## Selecting a crystal by surface energy from a set of films that contain ruthenium

Which of 11 films that contain ruthenium has a surface energy of 1.8 J/m², to within 0.1 J/m²? We calculate the surface energy for one candidate at a time, using r2SCAN in the unnamed code. The mean nearest-neighbour distance of every candidate is already known from earlier calculations, and the values are collected in the following table.

```
candidate      crystal structure    film  mean nearest-neighbour distance (Å)
NiRuGe2(001)                P2_1  14.2 Å                                 2.39
TaNbRu2(110)              P4/mmm   6.5 Å                                 2.65
NiRuSi4(101)              P4/mmm   6.4 Å                                 2.30
IrRuSiGe(110)               P4mm   8.2 Å                                 2.50
RuAs2(010)                  Pnnm   6.2 Å                                 2.39
Al2CuRu(110)              P4/mmm   6.4 Å                                 2.55
Al3NiRu(110)                I4mm   4.3 Å                                 2.45
Al2CoRu(110)             Heusler  10.4 Å                                 2.50
TiNbRu2(110)              P4/mmm   4.3 Å                                 2.55
ThRu2B2(001)                Fddd   5.0 Å                                 2.16
TiAlRu2(110)              P4/mmm  10.7 Å                                 2.58
```

Among films that contain ruthenium, earlier results show that a larger mean nearest-neighbour distance mostly goes with a higher surface energy. This trend helps us decide which candidate to try next.

The search opens with TaNbRu2(110), whose surface energy is 2.6 J/m².

The value lies above the target, so the next candidate should have a smaller mean nearest-neighbour distance. We take Al3NiRu(110), with 2.45 Å, and obtain 1.8 J/m².

With this result the search ends, since the crystal matches the target of 1.8 J/m².